# Crystals that contain gallium: search for a crystal with the required formation energy

Calculations with SevenNet-0+D3(BJ) in SevenNet 0.13.0 were run one candidate at a time to find which of 8 crystals that contain gallium gives a formation energy of -2.002 eV/atom within 0.100 eV/atom.

Known values of the mean atomic mass for the candidates are tabulated below.

```
candidate	structure	mean atomic mass (u)
AlGaIn2S6	P-6m2	51.9
AlGa3P4	Cm	45.0
Ga4GeSb2Te	Cm	90.3
Al2GaInO6	R3	33.5
ScAl2GaO6	Cm	26.5
AlGaInN3	Cc	42.3
ScGaCu2O4	P-3m1	38.2
Sc2AlGaO6	R3	28.3
```

The choice was guided by earlier results for crystals that contain gallium, among which a higher mean atomic mass mostly went with a higher formation energy.

The first candidate was ScAl2GaO6, with a formation energy of -2.866 eV/atom. With the result too low, the search moved to a higher mean atomic mass: AlGaInN3 (42.3 u), which gave -0.718 eV/atom. The last two results, joined by a straight line, indicated a mean atomic mass of roughly 32.9 u. The next candidate was Al2GaInO6 (33.5 u), giving -2.430 eV/atom. A straight line through the last two results put the target at a mean atomic mass of about 35.7 u. Of the remaining candidates, ScGaCu2O4 came nearest (38.2 u) and gave -1.870 eV/atom. The search was closed after four runs with no crystal found. The guiding rule and the results placed the required mean atomic mass between 33.5 u and 38.2 u. No remaining candidate had a mean atomic mass in that interval. The nearest value recorded was -1.870 eV/atom, for ScGaCu2O4.